Finding a target change in volume per atom among oxygen-doped crystals

The question is which of 14 oxygen-doped crystals comes within 0.07 % of a change in volume per atom of 0.53 %. Calculations with PBE in the unnamed code check one candidate at a time. Each candidate already has a calculated distance to the site's neighbours. The values are these:

| candidate | crystal structure | defect | mean distance to neighbours (Å) |
|---|---|---|---|
| Hf3ZnN | Cmcm | O-doped, cell of 30 atoms | 2.2855 |
| Hf5C2N3 | R-3m | O-doped, cell of 30 atoms | 2.3859 |
| Mn2NF | R-3m | O-doped, cell of 28 atoms | 2.2696 |
| SnC | P3m1 | O-doped, cell of 24 atoms | 1.4535 |
| Cs3AlF6 | Fm-3m | O-doped, cell of 40 atoms | 1.8829 |
| MgZnSi2N4 | P2_1 | O-doped, cell of 32 atoms | 1.7350 |
| Y2ScInN4 | I-4m2 | O-doped, cell of 32 atoms | 2.4372 |
| Hf3Ti2N5 | C2/m | O-doped, cell of 30 atoms | 2.3080 |
| YSc3InN5 | R3m | O-doped, cell of 40 atoms | 2.3343 |
| Ta2NbN3 | P-6 | O-doped, cell of 36 atoms | 2.1891 |
| Hf3InN4 | Pm-3m | O-doped, cell of 32 atoms | 2.4444 |
| Hf3Pb3N8 | Imm2 | O-doped, cell of 28 atoms | 2.3678 |
| NaGe2N3 | Cmc2_1 | O-doped, cell of 36 atoms | 1.8953 |
| ZrNbN2 | P-6m2 | O-doped, cell of 36 atoms | 2.2975 |

Earlier results on oxygen-doped crystals guide the selection. Where the distance to the site's neighbours is larger, the change in volume per atom is mostly smaller.

For O-doped Hf3Pb3N8, the first candidate, the calculation gives 1.07 %. Since the value is too high, we choose O-doped Hf3InN4, whose distance to the site's neighbours is larger at 2.4444 Å. Its result is 0.56 %. This crystal meets the target of 0.53 %. The search ends after two runs.